The task in this exercise is to find the share of Y replaced by Lu that brings the density of Y3AlN (Pm-3m) to 9.41 g/cm³, to within 0.20 g/cm³, using r2SCAN as implemented in VASP. Calculations are available only at the following settings: 0, 33.3, 66.7, 83.3 and 100 %.

A first calculation at 83.3 % returns 8.66 g/cm³.

So far the value is below the target. A second point at 100 % gives 9.53 g/cm³.

We have reached the target of 9.41 g/cm³ within the tolerance, so we stop.

An interpolated estimate for exactly 9.41 g/cm³ is about 97.7 %.